### Finding the pressure that sets the volume per atom of GaAlP2 (R3m)

For GaAlP2 (R3m), we search for the pressure that gives a volume per atom of 19.629 Å³ within 0.060 Å³. The runs use PBEsol in VASP 6.6.1. Calculations are available only at 0, 1.5, 3 and 6 GPa.

At 6 GPa, the result is 19.081 Å³.

The value so far is too low. Since pressure lowers the volume per atom, the next run uses 1.5 GPa. It gives 19.950 Å³.

The last two runs suggest, by a straight line, about 3.2 GPa. The closest setting we can use is 3 GPa. It yields 19.638 Å³.

This is within the tolerance of the target, so the search stops.